### Identifying a crystal with a given density of states near the Fermi level among films that contain lutetium

Which of 13 films that contain lutetium has a density of states near the Fermi level of 0.447 states/eV per atom, within 0.080 states/eV per atom? The density of states near the Fermi level is calculated for one candidate at a time with PBE in GPAW. The mean nearest-neighbour distance of each candidate is known from earlier calculations and is listed in the following table.

```
candidate,crystal structure,film,mean nearest-neighbour distance (Å)
LuY(0001),–,"11 Å, Y at the surface",3.4277
Lu2Al2InAs(010),Amm2,6.3 Å,2.8319
Lu3AuHg2Sn3(110),–,"7 Å, Hg at the surface",2.9015
LuAuSn(110),–,"7 Å, Au at the surface",2.8694
Li2LuIn(110),Heusler,7.2 Å,2.8596
LuYC(11-20),–,"7 Å, Lu at the surface",2.2707
LuHf(0001),–,"11 Å, Hf at the surface",3.1370
LuZrSb(100),I4/mmm,6.4 Å,3.0393
LuSc(0001),–,"11 Å, Sc at the surface",3.2350
LuInAu2(110),Heusler,4.9 Å,2.9265
LuPtBi(110),half-Heusler,11.8 Å,2.8253
LuGa3(111),Cu3Au type,9.8 Å,2.9149
LuScSb2(001),–,"12 Å, Lu at the surface",2.9489
```

The choice of the next candidate follows a tendency seen in earlier results for films that contain lutetium, where a larger mean nearest-neighbour distance mostly goes with a higher density of states near the Fermi level.

The first candidate is LuZrSb(100), with a density of states near the Fermi level of 1.215 states/eV per atom. This is too high, so a crystal with a smaller mean nearest-neighbour distance comes next: LuPtBi(110), whose mean nearest-neighbour distance is 2.8253 Å. It gives 0.192 states/eV per atom. From the last two results, a linear estimate suggests a mean nearest-neighbour distance of about 2.8786 Å. We therefore calculate LuAuSn(110), whose mean nearest-neighbour distance of 2.8694 Å is the closest left, and obtain 0.951 states/eV per atom. The value exceeds the target, so we turn to a smaller mean nearest-neighbour distance and calculate Lu2Al2InAs(010) (2.8319 Å), which yields 0.501 states/eV per atom. This crystal matches the target of 0.447 states/eV per atom within the tolerance and is the one that was looked for.